Candidates from a set of 12 crystals of space group I-4m2 are calculated in turn, with G0W0@PBEsol in VASP, until one has a minimum direct gap within 0.100 eV of 4.281 eV. The crystal structures were relaxed beforehand with PBEsol. The table gives the known mean atomic mass for every candidate.

```
candidate  mean atomic mass (u)
ZrTiO4                     33.8
GaB2PN2                    25.1
Ga3SbP2                    65.5
Al2GaAs3                   58.1
Al2InSb3                   89.0
AlGa2As2P                  57.9
Al2InAs3                   65.6
TaAlO4                     45.3
Hf2TiSiO8                  46.7
Al2InP3                    43.6
AlGa2P3                    43.2
Al2GaN3                    27.6
```

In earlier results for crystals of space group I-4m2, the mean atomic mass and the minimum direct gap mostly move in opposite directions: a higher mean atomic mass comes with a smaller minimum direct gap. The search uses this. The calculation for Al2GaAs3, the first candidate, yields 2.050 eV. The result falls short of the target. The next candidate should have a lower mean atomic mass, and Al2GaN3, at 27.6 u, is chosen. It yields 4.747 eV. The last two results, taken on a straight line, point to a mean atomic mass near 32.9 u. The next candidate is therefore ZrTiO4, at 33.8 u, which gives 4.233 eV. This crystal is the one sought, and the search ends.